Which biaxial strain in its plane gives SnS (single layer) a band gap of 1.08 eV, within 0.01 eV? Runs with LDA in VASP settle the question. Calculations are available only at the following settings: -1.5, 0, +1.5 and +3 %.

The run at 0 % comes first and gives 1.18 eV. A second run is needed to find the direction, since the value is too high. At -1.5 % it gives 1.08 eV. The target of 1.08 eV is thus met within the tolerance, and the search stops here.